Which of the 10 single layers has an electron affinity of 4.964 eV, to within 0.090 eV? Calculations with rVV10 in the unnamed code answer this, taking one candidate at a time. The table lists the band gap of each candidate as obtained in earlier calculations.

\begin{tabular}{lr}
\hline
candidate & band gap (eV) \\
\hline
SbSe2 & 1.030 \\
Sc2TeSe2 & 1.058 \\
Mo5Te2Se8 & 1.307 \\
Nb2Sn3S10 & 0.363 \\
MnSb2F12 & 1.303 \\
Bi3SbTe6 & 0.822 \\
CrSBr & 0.605 \\
Al2GaTe3 & 1.551 \\
Sn2O3 & 1.809 \\
MgCl2 & 5.858 \\
\hline
\end{tabular}

The choice is guided by earlier results for single layers, in which a larger band gap was mostly accompanied by a smaller electron affinity.

1. Starting with CrSBr, the calculated electron affinity is 5.421 eV.
2. The result exceeds the target. The next candidate has a larger band gap: Mo5Te2Se8 (1.307 eV), giving 4.001 eV.
3. A straight line through the last two results puts the target at a band gap of about 0.831 eV. Of the crystals left, Bi3SbTe6 comes nearest, with 0.822 eV, and gives 4.638 eV.

Search for 4.964 eV: closed without a match. The band gap sought lies between 0.605 eV and 0.822 eV, as inferred from the results so far and from the search rule. No remaining candidate lies in that interval. Best result: 4.638 eV, for Bi3SbTe6.